At which biaxial strain in the (0001) plane does BN (P6_3/mmc) reach a volume per atom of 9.417 Å³, within 0.030 Å³? I worked this out with optB88-vdW calculations in SIESTA 5.4.2. Only 0, +1.2, +2.4 and +3.6 % are available as settings for these runs.

First I tried 0 % and got 8.986 Å³. With the current value too low, and given that stretching a crystal usually gives it more volume, the sensible next step was +2.4 %. It produced 9.429 Å³. With that, the target of 9.417 Å³ is met within the tolerance, and the search is done. Exactly 9.417 Å³ should lie at about +2.33 %, interpolating between the runs.